Aim: find the biaxial strain in the plane normal to [001] at which SnO (litharge) has a shortest interatomic distance of 2.235 Å, within 0.001 Å, using PBE+D3(BJ) in the unnamed plane-wave code. Calculations can be done at -0.73, -0.38, 0 and +1.8 % and at no other settings.

Starting at 0 % gives 2.241 Å.

The current result is too high. This points to −0.73 %, because stretching a crystal usually moves its atoms apart, and the run at −0.73 % gives 2.234 Å.

This meets the target of 2.235 Å within tolerance, and no further runs are needed.